Matching a wanted formation energy within crystals of three elements

Among 11 crystals of three elements, the workflow searches for one with a formation energy of -0.3058 eV/atom within 0.0400 eV/atom. The formation energy is obtained from PBEsol calculations in VASP 6.6.1, one candidate at a time.

The following table gives the mean atomic mass of every candidate, which is known in advance.

| candidate | structure | mean atomic mass (u) |
|---|---|---|
| Hg2TeS | P4/mmm | 140.2 |
| Y2GaN3 | I4/mmm | 48.3 |
| Zr3Hf2Ga | P-6m2 | 116.7 |
| TlCu7O4 | P2/m | 59.4 |
| CdHgSb | half-Heusler | 144.9 |
| Sr3SbN | Pm-3m | 79.7 |
| BaSrHg10 | P6/mmm | 185.9 |
| ZrVSi2 | P2_1/m | 49.6 |
| Ga3SbN4 | P-43m | 48.4 |
| TiReSi | P-62m | 87.4 |
| Pb3Te2S | I4/mmm | 151.5 |

Previous results for crystals of three elements point to a common trend, in which candidates with a higher mean atomic mass mostly have a higher formation energy. This trend is used to pick the next candidate. Starting with Pb3Te2S, the calculated formation energy is -0.3843 eV/atom. Since the value is too low, a candidate with a higher mean atomic mass is chosen next. This is BaSrHg10, whose mean atomic mass is 185.9 u, and its result is -0.2908 eV/atom. The search is complete after two runs, because this crystal matches the target within the tolerance.